### Finding the biaxial strain in the (001) plane that gives SnPb4Se5 (I4/mmm) the volume per atom I want

The question is at which biaxial strain in the (001) plane the volume per atom of SnPb4Se5 (I4/mmm) reaches 28.545 Å³, within 0.100 Å³, and PET-OMAD-S calculations in UPET 0.3.1 are used to find it. We can run the calculation at -2, -1, 0, +1 and +2 % and at no other setting.

The first run, at 0 %, gives 28.040 Å³.

Because stretching a crystal usually gives it more volume, a result that is too low points toward +1 %. Running that setting gives 28.558 Å³. That falls within the tolerance, so no further runs are needed.